### Search over strain along [110] under uniaxial stress for a chosen density in Fe5Co2NiPt2 (P4/mmm)

Search over the strain along [110] under uniaxial stress for Fe5Co2NiPt2 (P4/mmm), target density 11.70 g/cm³, tolerance 0.01 g/cm³. Method PBEsol, program VASP. The calculations can be done at -2, -1, 0, +1 and +2 % and at no other settings.

First run at 0 %: 11.78 g/cm³.

The value is too high. Stretching a crystal usually lowers its density, so the search moves to +2 %, which gives 11.70 g/cm³.

The target was 11.70 g/cm³, and this result is within tolerance. Done.